Out of 10 crystals of space group P3m1 that contain phosphorus, we want the one with a band gap of 0.53 eV, within 0.06 eV. Calculations use PBEsol in Quantum ESPRESSO and treat one candidate at a time. Each crystal structure was first relaxed with PBE, and the calculations started from these geometries.

The table lists the mean atomic mass of the candidates, which is known in advance.

```
candidate  mean atomic mass (u)
GaInP2                       62
Al3AsP2                      36
Al3SbAsP                     51
GaInSbP                      84
AlGa5P6                      47
GaInAsP                      73
In3As2P                      88
ScInPN                       51
Al2GaP3                      36
Mg2PCl                       29
```

Previous results for crystals of space group P3m1 that contain phosphorus indicate that the band gap is mostly smaller when the mean atomic mass is higher. That helps us choose among the candidates.

The first calculation, for In3As2P, gives 0.00 eV. As the value falls short of the target, the next candidate is chosen with a lower mean atomic mass. This is GaInAsP (73 u), which yields 0.00 eV. With the value too low, the next choice is GaInP2, which has a lower mean atomic mass of 62 u and gives 0.42 eV. The result is below target, so Al3SbAsP, with a lower mean atomic mass of 51 u, is next. It gives 0.51 eV. That makes it the crystal we set out to find.